## Finding the strain along [110] under uniaxial stress that gives Li3Sb (Fm-3m) a chosen uniaxial stress

We want the strain along [110] under uniaxial stress that brings the uniaxial stress of Li3Sb (Fm-3m) to 1.0 GPa, to within 0.1 GPa. Calculations with PBEsol in Quantum ESPRESSO are used to find it. In this workflow the setting can take the values -1.6, -0.8, +0.8 and +1.6 % and nothing in between.

We start at -0.8 % and obtain -0.5 GPa. The next run uses +0.8 %. It was chosen because the value so far is too low and because more stretching needs more tensile stress. The result is 0.5 GPa. A linear estimate based on the last two runs points to about +1.60 %. At +1.6 %, the closest setting available, we obtain 1.0 GPa. That is close enough to 1.0 GPa to fall within the tolerance, and the search stops after three runs.